We want the shear strain between [001] and [110] that brings the mean nearest-neighbour distance of TaNbRu6 (P4/mmm) to 2.6993 Å. A deviation of up to 0.0020 Å is accepted. The runs use PET-OMAD-S, in UPET 0.3.1. Bear in mind that the runs are limited to 0, +1.2, +2.4 and +3.6 %.

The first run is at 0 %. It gives 2.7210 Å.

Starting at an extreme setting gave a value that was too high. Only one direction is now open. The next run uses +2.4 % and returns 2.6991 Å.

That is close enough to 2.6993 Å. The search stops after two runs.

Between the runs, interpolation gives about +2.38 % for exactly 2.6993 Å.